Using PBE in VASP, we search for the biaxial strain in its plane at which the work function of VSn2Se6 (single layer) comes to 5.765 eV, allowing a deviation of 0.007 eV. The setting must come from the list 0, +0.75, +1.5 and +3 %, as these are the only values at which a run is possible.

The first run, at 0 %, gives 5.615 eV. With the first run at the outermost setting and its value too low, all remaining settings lie on a single side. The calculation therefore continues with +1.5 %, which yields 5.688 eV. The last two runs, joined by a straight line, point to roughly +3.08 %. We choose +3 %, the nearest available setting, and find 5.762 eV. The result is close enough to the target of 5.765 eV, so no further run is needed.